**Screening crystals that contain tellurium for a given effective electron mass**

The question is which of 10 crystals that contain tellurium has an effective electron mass within 0.009 mₑ of 0.089 mₑ. PBEsol calculations in Quantum ESPRESSO 7.5 are done for one candidate at a time.

The following table gives the band gap of every candidate. These values come from earlier calculations.

| candidate | band gap (eV) |
|---|---|
| NaBiTeSe (R3m) | 1.127 |
| TiRuTe (half-Heusler) | 0.739 |
| Zn4Te3Se (R3m) | 0.640 |
| Mg2ZnCdTe4 (Pm) | 1.229 |
| ZnCd2Te3 (I-4m2) | 0.739 |
| ZnBeHgTe3 (P3m1) | 0.474 |
| BaPbTe2 (P4/mmm) | 0.998 |
| Zn8TeSe7 (R3m) | 0.367 |
| MgTe (NiAs type) | 0.791 |
| Cd5Te4Se (R3m) | 0.331 |

For crystals that contain tellurium, earlier results indicate that the effective electron mass is mostly larger when the band gap is larger. This rule guided the next choice. The search begins with Cd5Te4Se, which gives 0.046 mₑ. The value is below the target, and Zn8TeSe7, with a larger band gap of 0.367 eV, is tried next. It gives 0.084 mₑ. With this result the search is complete: this crystal is the one required.